**A crystal with a set minimum direct gap among crystals of three elements**

14 crystals of three elements are candidates. Target minimum direct gap: 3.01 eV, within 0.10 eV. Each is calculated in turn with PBEsol in Quantum ESPRESSO 7.5. From earlier calculations, the candidates have the following formation energies.

| candidate | formation energy (eV/atom) |
|---|---|
| Si3GeSn2 (I-4m2) | 0.1323 |
| AgIO3 (P6_3) | -0.3245 |
| CaTa2O6 (P4_2/mnm) | -3.0329 |
| Sc2Sn2O7 (C2/m) | -2.4530 |
| ScPdSb (half-Heusler) | -1.0740 |
| InSiP (R3m) | -0.0824 |
| YAlO3 (P3m1) | -3.0864 |
| YScO3 (R32) | -3.5887 |
| GaBN2 (R3m) | -0.6025 |
| Sc5Al3N8 (P-6m2) | -1.6371 |
| Mg6Te5Se (P-3m1) | -0.8818 |
| ZrSiO4 (I4_1/amd) | -3.2485 |
| Sc2InN3 (Immm) | -1.3151 |
| ZrZnO3 (R3c) | -2.6223 |

Earlier results for crystals of three elements show that those with a higher formation energy mostly have a smaller minimum direct gap. This guides the choice.

1. Start with ZrZnO3. Its minimum direct gap is 3.70 eV.
2. The result is too high, so Sc5Al3N8 follows, its formation energy higher at -1.6371 eV/atom. Result 1.95 eV.
3. By a straight line through the last two points, the target lies near -2.2338 eV/atom in formation energy. Sc2Sn2O7 (-2.4530 eV/atom) is nearest and gives 2.95 eV.

This crystal lies within tolerance of the target, and the search is complete.